Calculations with PBEsol, run in VASP 6.6.1, can tell us at which share of Pb replaced by Sn the density of Pb (fcc) comes to 7.4 g/cm³, within a tolerance of 0.2 g/cm³. It helps to keep in mind that the calculations cover just 0, 25, 50, 75 and 100 %, and nothing beyond these settings.

The search opens at 0 %, with a result of 11.4 g/cm³.

The first run already used a setting at one end of the available range, and its result came out too high. That leaves only settings on one side to try, so the next run uses 25 %. It gives 10.5 g/cm³.

The last step went the right way but not far enough, so the next run is at 75 %, further on. It gives 8.5 g/cm³.

The direction was right and the step too small. At 100 %, further along, the result is 7.5 g/cm³.

That result lies within the tolerance, and the search ends here, after four runs.